At which biaxial strain in the (0001) plane does the volume per atom of In4Se3S (P3m1) reach 28.90 Å³, within 0.08 Å³? Calculations with SevenNet-0+D3(BJ) in SevenNet are used to answer this question. Within this study, a crystal can be computed at -2, -1, 0, +1 and +2 % only.

The search begins at -2 %, where the result is 28.11 Å³. It is well established that stretching a crystal usually gives it more volume. As the current result was too low, the setting -1 % was the sensible next choice, and it returned 28.52 Å³. Drawing a straight line through the last two points places the target near -0.1 %. The run is made at 0 %, the nearest possible setting, and returns 28.92 Å³. This meets the target within the tolerance, and three runs were needed in all.

For reference, all of the runs discussed so far are collected in the following table, in the sequence in which they were made.

```
strain (%)	volume per atom (Å³)
-2	28.11
-1	28.52
0	28.92
```